# Screening crystals that contain aluminium for a target maximum zone-centre phonon frequency without LO shift

Here is how I searched 9 crystals that contain aluminium for a maximum zone-centre phonon frequency without LO shift of 710.66 cm⁻¹, within 20.00 cm⁻¹. The runs used PET-OMAD-S in UPET, one candidate at a time.

Below is what earlier calculations give for the mean nearest-neighbour distance of each candidate.

```
candidate  structure  mean nearest-neighbour distance (Å)
AlGaSbP         Pmm2                                 2.46
Al2B3SbN4         Cm                                 1.67
YAl2InN4        P2/m                                 2.14
Li2AlPt        F-43m                                 2.59
Al5As3P2          Cm                                 2.40
Al2PN         Pmn2_1                                 2.02
Al4Cu         I4/mmm                                 2.68
ScAl2Sb3       P-6m2                                 2.84
Sc3AlPb        Pm-3m                                 2.74
```

I chose by mean nearest-neighbour distance. In earlier results for crystals that contain aluminium, crystals with a larger mean nearest-neighbour distance mostly have a lower maximum zone-centre phonon frequency without LO shift. The first candidate was Al5As3P2. Its maximum zone-centre phonon frequency without LO shift came out at 419.79 cm⁻¹. The result was below the target. So I went to a smaller mean nearest-neighbour distance and chose Al2PN (2.02 Å). That gave 620.97 cm⁻¹. That is too low, so I picked a crystal with a smaller mean nearest-neighbour distance: Al2B3SbN4, at 1.67 Å. It gave 1236.68 cm⁻¹. I stopped the search after three runs. We were aiming at 710.66 cm⁻¹, and the crystal did not turn up. From the results and the search rule, its mean nearest-neighbour distance should be between 1.67 Å and 2.02 Å. There is no untried candidate in that range. The nearest result was for Al2PN, at 620.97 cm⁻¹.